The volume per atom of GaInFe2O6 (P-3m1) should come to 11.87 Å³ (tolerance 0.02 Å³). The biaxial strain in the (10-10) plane is varied, and each setting is calculated with MACE-MPA-0 in MACE 0.3.16. We can set up runs at -1.5, -0.75, 0, +0.75 and +1.5 % and at no other setting.

Run 1, at 0 %, yields 11.72 Å³. So far the value is too low. Known from physics: stretching a crystal usually gives it more volume. Next run uses +1.5 % and gives 11.88 Å³. Done after two runs. The setting +1.5 % gives 11.88 Å³. Interpolation between the runs puts exactly 11.87 Å³ at about +1.406 %.